**Searching crystals of space group P2_1/m that contain phosphorus for a target formation energy**

Among 12 crystals of space group P2_1/m that contain phosphorus, the workflow searches for one with a formation energy of -1.159 eV/atom within 0.040 eV/atom. The formation energy is obtained from PBE calculations in VASP 6.6.1, one candidate at a time.

For each candidate, the volume per atom is already known from previous calculations and is listed below.

\begin{tabular}{lr}
\hline
candidate & volume per atom (Å³) \\
\hline
VIn2AgP7 & 20.9 \\
Ga2AsP & 22.5 \\
Al2AsP & 22.9 \\
Ni6Si4P & 12.2 \\
ZrHfPtP & 18.2 \\
Zr2NiP & 16.8 \\
In2AsP & 28.4 \\
ZrHfCuP & 16.9 \\
Ni3SnAs2P5 & 17.3 \\
SiGe2P4 & 23.3 \\
CsPH2O4 & 15.4 \\
ZrHfCoP & 16.4 \\
\hline
\end{tabular}

The choice of candidates is guided by earlier results for crystals of space group P2_1/m that contain phosphorus: there, a larger volume per atom mostly comes with a higher formation energy.

The first crystal to be calculated is Ga2AsP, and the result is -0.244 eV/atom. Since the value is too high, a candidate with a smaller volume per atom is chosen next. This is CsPH2O4, whose volume per atom is 15.4 Å³, and its result is -1.856 eV/atom. From the last two points, a straight line predicts a volume per atom of roughly 18.5 Å³. The nearest remaining crystal is ZrHfPtP, with 18.2 Å³. It yields -1.141 eV/atom. With this result inside the tolerance, the crystal is identified, and the workflow stops after three runs.